Which share of O replaced by N gives TiGeO4 (Cmmm) the wanted lattice parameter c

This entry looks for the share of O replaced by N at which TiGeO4 (Cmmm) has a lattice parameter c of 2.9081 Å, within 0.0010 Å. The runs use SevenNet-0+D3(BJ) in SevenNet 0.13.0. The settings that can be computed are 0, 6.25, 12.5 and 25 %.

Starting at 6.25 % gives a value of 2.9256 Å. This is too high. One run does not show which way to go, so a second run is made at 0 %. It gives 2.9081 Å. That is within the allowed distance from 2.9081 Å. The search is complete.